## Effect of biaxial strain in the (0001) plane on the density of Si4Ge5Sn (R3m)

The question is which biaxial strain in the (0001) plane brings the density of Si4Ge5Sn (R3m) to 4.149 g/cm³, within 0.010 g/cm³. It is answered with MACE-MPA-0 in MACE. The data set covers -2, -1, 0, +1 and +2 % and no other settings.

The search begins at 0 %, with a result of 4.269 g/cm³.

The value so far is too high. Since stretching a crystal usually lowers its density, the next run uses +1 %. It gives 4.212 g/cm³.

Drawing a straight line through the last two results puts the target near +2.1 %. The closest setting we can use is +2 %. The result is 4.155 g/cm³.

This is within the tolerance. The search ends here.